We look for a crystal with a band gap of 0.45 eV, within 0.03 eV. There are 9 crystals that contain antimony to choose from. Each candidate is calculated on its own, with PBE+D3(BJ) in Quantum ESPRESSO.

Earlier calculations provide one more number per candidate, the formation energy. See the table.

```
candidate    structure  formation energy (eV/atom)
AlB7Sb8          P-6m2                      0.9203
B5SbN6           P-6m2                      0.6673
BiSbTe            P3m1                     −0.0903
Rb3Sb            Fm-3m                     −0.3785
NaSbTe2           R-3m                     −0.4490
Bi2SbAsS4I4         Pm                     −0.5429
Bi2Sb2Te3S3        R3m                     −0.3112
AlB5Sb6          P-62m                      0.8770
AlSb2AsP2           Cm                      0.0594
```

This rule holds for crystals that contain antimony in earlier results: if the formation energy is higher, the band gap is mostly smaller. It guides the search. For AlSb2AsP2, the first candidate, the band gap is 0.26 eV. This is too low. So we pick a crystal with a lower formation energy: BiSbTe, with −0.0903 eV/atom. It gives 0.00 eV. The result for BiSbTe moved away from the target. This goes against the rule of thumb. So the formation energy is not all that counts. We continue the search. To bring the value up, I picked Bi2SbAsS4I4, with a lower formation energy (−0.5429 eV/atom), and got 1.32 eV. A straight line through the last two results reaches the target at a formation energy of about −0.2446 eV/atom. The nearest remaining candidate is Bi2Sb2Te3S3, with −0.3112 eV/atom. We get 0.43 eV. So this crystal is the one we wanted. We stop.